Here the question is which of 8 crystals of space group I-42d that contain selenium reaches a minimum optical phonon frequency of 109.9 cm⁻¹ within 2.0 cm⁻¹, answered by calculating one candidate at a time with PBEsol in Quantum ESPRESSO.

Earlier calculations provide the bulk modulus of each candidate, as given in the table below.

| candidate | bulk modulus (GPa) |
|---|---|
| Al2GeSe | 60.40 |
| Be2TeSe | 69.56 |
| TlAgSe2 | 49.83 |
| B2SeC | 199.82 |
| Mg2TeSe | 41.62 |
| LiGaSe2 | 38.79 |
| SiSe2 | 22.77 |
| MgCdSe2 | 49.48 |

Earlier results for crystals of space group I-42d that contain selenium show that those with a higher bulk modulus mostly have a higher minimum optical phonon frequency. This trend guided the choice of candidates.

The search opens with Al2GeSe, whose minimum optical phonon frequency comes out at 79.3 cm⁻¹.

Since the value is below the target, the next choice is Be2TeSe, whose bulk modulus is higher at 69.56 GPa. The result is 109.2 cm⁻¹.

This matches 109.9 cm⁻¹ within the tolerance, and the search ends with this crystal.